To find the strain along [0001] under uniaxial stress giving Mo6SnS8 (R-3) a mean nearest-neighbour distance of 2.4467 Å (tolerance 0.0007 Å), a series of PET-MAD-S 1.6 calculations was carried out in UPET 0.3.1. Runs can be carried out at -1.6, -0.8, 0, +0.8 and +1.6 %, and nowhere in between.

The first run, at 0 %, gives 2.4410 Å. At this stage the result is too low. It is known that stretching a crystal usually moves its atoms apart, so the search moved to +0.8 %, which gave 2.4449 Å. Still short of the target, though in the right direction. Going further, to +1.6 %, gives 2.4482 Å. No setting meets the tolerance. The target of 2.4467 Å lies between the results for the neighbouring settings +0.8 % and +1.6 %, but neither is close enough. The nearer is +1.6 %, with 2.4482 Å, and a straight line between the two results reaches the target at about +1.24 %.